The goal is a longitudinal speed of sound of 4.1 km/s, to within 0.1 km/s, among 12 crystals of space group I-42d. Candidates are calculated one after another with PBEsol in GPAW.

Previous calculations provide the volume per atom for each candidate, shown in the table.

```
candidate  volume per atom (Å³)
GeSe2                    26.670
GaCuTe2                  26.801
MgSiN2                   10.669
Cd2SeS                   26.239
ZnSiAs2                  21.383
Ga2GeSe                  23.869
MgSiP2                   20.770
AlAgSe2                  24.096
SrSiAs2                  24.807
CdGeN2                   13.040
MgSiAs2                  23.412
ZnCdTe2                  30.641
```

The volume per atom serves as a guide here, since earlier results for crystals of space group I-42d show that a larger volume per atom mostly comes with a lower longitudinal speed of sound.

We start with Ga2GeSe and obtain 4.5 km/s.

Since that is too high, SrSiAs2, with a larger volume per atom of 24.807 Å³, is next. Result: 4.1 km/s.

This crystal matches the target value 4.1 km/s, so the search stops after two runs.